Which pressure gives Au (fcc) a lattice parameter a of 4.056 Å, within 0.005 Å? Calculations with PBEsol in VASP 6.6.1 will tell us. Here the choice is fixed in advance: a run is possible at 0, 4, 8, 12 and 16 GPa and at no other setting.

We start at 12 GPa and get 4.004 Å. We are too low at this point. The physics helps here: pressure usually shortens the lattice parameters. So we move to 8 GPa, and that gives 4.027 Å. Drawing a straight line through these two points, the target falls at roughly 3.0 GPa. We go to 4 GPa, the closest setting we can use, and get 4.053 Å. Here the result is inside the tolerance, and the search is done after three runs.